### Which value of the pressure brings AlRu (CsCl type) to the wanted lattice parameter a

My goal was a lattice parameter a of 2.994 Å for AlRu (CsCl type), within 0.003 Å, by adjusting the pressure. I did the calculations in VASP at the LAK level. The settings available to me are 0, 3, 6 and 12 GPa, and nothing in between.

The first calculation was at 0 GPa. It came out at 3.010 Å.

The value so far was too high. Since pressure usually shortens the lattice parameters, I knew which side to go to, and the next run at 3 GPa gave 2.996 Å.

That falls within the tolerance, so I did not need further runs. It took two runs in all.